**Selecting among crystals of space group Cmmm by mean nearest-neighbour distance**

To find which of 10 crystals of space group Cmmm reaches a mean nearest-neighbour distance of 2.2478 Å within 0.0300 Å, the candidates are calculated one after another with the unnamed plane-wave code at the PBE level. The mean atomic mass of every candidate is already known and is listed in the following table.

```
candidate    mean atomic mass (u)
CuBiCl4                      69.1
ZrGeO4                       38.0
BaSrZr2O6                    50.3
TiTaO4                       48.8
La2AlGa3Ni2                  78.9
Fe7Co5Pt2                    76.8
Pt4SiGe                     146.8
Ba2SrSn3O9                   57.5
TiNbO4                       34.1
TiVO4                        27.1
```

Among crystals of space group Cmmm, earlier results indicate that a higher mean atomic mass mostly goes together with a larger mean nearest-neighbour distance, which served as a guide in selecting the next candidate.

1. Beginning with Fe7Co5Pt2, one obtains a mean nearest-neighbour distance of 2.4742 Å.
2. Because the last value is too high, BaSrZr2O6 is chosen next for its lower mean atomic mass of 50.3 u, yielding 2.2379 Å.

The crystal thus satisfies the requirement, and the search concluded after two runs.